**Finding the pressure that gives Rb2S (antifluorite) a chosen band gap**

The aim is to find the pressure giving Rb2S (antifluorite) a band gap of 3.731 eV, accurate to 0.020 eV. Each run is a G0W0@LDA calculation in ABINIT. For the structures, we used geometries relaxed with PBE. The runs are restricted to 0, 1.5, 3 and 6 GPa. No other settings can be used.

We start at 0 GPa, which gives 3.482 eV.

With the first run at the end of the available range and its result too low, the search can only move one way. Next is 1.5 GPa, which gives 3.670 eV.

Right direction, not far enough: the next run goes on to 6 GPa and gives 3.952 eV.

On a straight line through the two most recent points, the target would be met at about 2.5 GPa. The closest available setting, 3 GPa, gives 3.776 eV.

None of the available settings is within the tolerance. The target, 3.731 eV, falls between the results for 1.5 GPa and 3 GPa, and these two are neighbours. Of the two, 3 GPa is closer, with 3.776 eV. Drawing a straight line between the two results gives about 2.4 GPa for the target.

Here is the full list of runs from this section, in the order they were run.

\begin{tabular}{lr}
\hline
pressure (GPa) & band gap (eV) \\
\hline
0 & 3.482 \\
1.5 & 3.670 \\
6 & 3.952 \\
3 & 3.776 \\
\hline
\end{tabular}